This section reports on a search among 10 single layers for one with an in-plane Young's modulus of 115.2 N/m, with a tolerance of 4.0 N/m. Each candidate is calculated in turn with LDA in GPAW. Earlier calculations give the following values of the mean nearest-neighbour distance for the candidates.

```
candidate  mean nearest-neighbour distance (Å)
NiO                                      1.847
GeBi2Te3S                                2.885
Bi2Se3                                   2.863
WTeSe                                    2.582
InTe                                     2.763
ZrS2                                     2.528
Bi2S3                                    2.745
TiS2                                     2.385
HfS2                                     2.511
PbCl2                                    2.855
```

The choice among the candidates draws on earlier results for single layers, in which those with a larger mean nearest-neighbour distance mostly have a lower in-plane Young's modulus.

1. The first candidate is ZrS2, whose in-plane Young's modulus comes out as 78.7 N/m.
2. As the value is too low, the search moved to a smaller mean nearest-neighbour distance, taking HfS2 (2.511 Å). The outcome was 83.6 N/m.
3. Because the result is too low, a candidate with a smaller mean nearest-neighbour distance followed, namely TiS2 with 2.385 Å. The calculated value is 86.3 N/m.
4. Since the value falls short of the target, the next candidate was chosen with a smaller mean nearest-neighbour distance. This is NiO, at 1.847 Å, and the result was 114.0 N/m.

As this agrees with the target of 115.2 N/m, the crystal in question is the one sought, found after four runs.